### Search for the share of Ag replaced by Al that yields a specified lattice parameter a in TiAg3 (P6_3/mmc)

For TiAg3 (P6_3/mmc), the share of Ag replaced by Al is sought at which a lattice parameter a of 5.553 Å is obtained, with a tolerance of 0.004 Å. All runs were carried out with r2SCAN in the unnamed plane-wave code. Runs are possible at 0, 33.3, 83.3 and 100 % only, and no other settings were considered.

At 0 %, a value of 5.840 Å is obtained. Since the value at the extreme setting used first was too high, the search was continued on the only remaining side, with 83.3 %. A value of 5.555 Å was obtained. This is within the tolerance of the target, 5.553 Å, and the search was ended after two runs.